### Selection from crystals of space group P3m1 that contain selenium for a given shear modulus

10 crystals of space group P3m1 that contain selenium are candidates. Target shear modulus: 22.2 GPa, within 0.5 GPa. Each is calculated in turn with PBE in VASP.

Each candidate already has a calculated mean nearest-neighbour distance, listed below.

| candidate | mean nearest-neighbour distance (Å) |
|---|---|
| Hg3TeSeS | 2.6833 |
| ZnCd2Se3 | 2.5823 |
| Zn3TeSeS | 2.4556 |
| ZnCd2TeSe2 | 2.6160 |
| Zn3CdSe4 | 2.5052 |
| MgZn2Te2Se | 2.6288 |
| Zn5CdSe2S4 | 2.3877 |
| Mg4Te3Se | 2.7270 |
| Cd2HgSeS2 | 2.6064 |
| Zn2TeSe | 2.5364 |

Among crystals of space group P3m1 that contain selenium, a larger mean nearest-neighbour distance has mostly gone with a lower shear modulus in earlier results. The choice follows this.

Hg3TeSeS first: 13.1 GPa.

That is too low, so the next candidate has a smaller mean nearest-neighbour distance: Zn3CdSe4, with 2.5052 Å. It gives 22.3 GPa.

This crystal meets the target of 22.2 GPa within tolerance. Search ends.